### Picking out one of the crystals that contain titanium by its formation energy

The goal is a formation energy of -1.36 eV/atom, with a tolerance of 0.10 eV/atom, among 14 crystals that contain titanium. We work through them one by one with r2SCAN calculations in VASP.

Earlier calculations give us the mean nearest-neighbour distance for each candidate. They are collected here:

| candidate | mean nearest-neighbour distance (Å) |
|---|---|
| HfTi3Ge4 (Pmmm) | 2.6304 |
| TiNi8Si6Ge (R3) | 2.3414 |
| TiNi3 (Cu3Au type) | 2.5286 |
| ZrTi2VO8 (Cm) | 1.8627 |
| TiPbSeO2 (P4/mmm) | 2.2800 |
| SrLaTi2O6 (I-42m) | 2.0973 |
| TiNbPb2O6 (P4/mmm) | 2.1420 |
| TiN (WC type) | 2.1511 |
| KLaTiO4 (P4/nmm) | 2.1206 |
| SrCaTi2O6 (P4mm) | 2.0753 |
| TiTaSi2 (Pmc2_1) | 2.4813 |
| TiAl2PbO6 (I-42m) | 1.9695 |
| TiMoC2 (R-3m) | 2.1642 |
| Ti4WC2N3 (R3m) | 2.1285 |

Among crystals that contain titanium, a larger mean nearest-neighbour distance has mostly gone with a higher formation energy in earlier results, so we can use the mean nearest-neighbour distance as a guide. For the first run we take KLaTiO4 and get -3.31 eV/atom. The result is below the target, so we pick a crystal with a larger mean nearest-neighbour distance, namely TiTaSi2 at 2.4813 Å, and get -0.63 eV/atom. The linear estimate says a mean nearest-neighbour distance of about 2.3830 Å. The best match left is TiNi8Si6Ge, with 2.3414 Å, and it comes out at -0.39 eV/atom. The rule of thumb doesn't hold for TiNi8Si6Ge: the result got further from the target, so other things matter besides the mean nearest-neighbour distance. Since that's too high, we look for a smaller mean nearest-neighbour distance. For TiMoC2 the mean nearest-neighbour distance is 2.1642 Å, and the result is -0.58 eV/atom. The value is above the target, so we move to Ti4WC2N3, with its smaller mean nearest-neighbour distance of 2.1285 Å. It gives -1.31 eV/atom. Since the result is within the tolerance of the target value, this is the crystal we wanted.